Using VASP 6.6.1 at the HSE06+BSE level, I search for the pressure that brings the exciton binding energy of CO2 (Pbcn) to 3.891 eV, with a tolerance of 0.030 eV. Before these calculations, I relaxed the crystal structures with a different method, HSE06+D3. For this question I was limited to 0, 1.5, 3 and 4.5 GPa.

At 0 GPa, the first calculation yields 4.556 eV.

My first result, obtained at one limit of the settings, exceeded the target. With only one direction left to explore, I ran 1.5 GPa next and obtained 4.192 eV.

Following a straight line through the last two runs, the target should lie near 2.7 GPa. The nearest available setting, 3 GPa, gives 4.033 eV.

Drawing a straight line through the two most recent results, I place the target at about 4.3 GPa. The calculation at 4.5 GPa, the closest setting available, yields 3.912 eV.

This matches the target of 3.891 eV within the tolerance, so I stopped the search after four runs.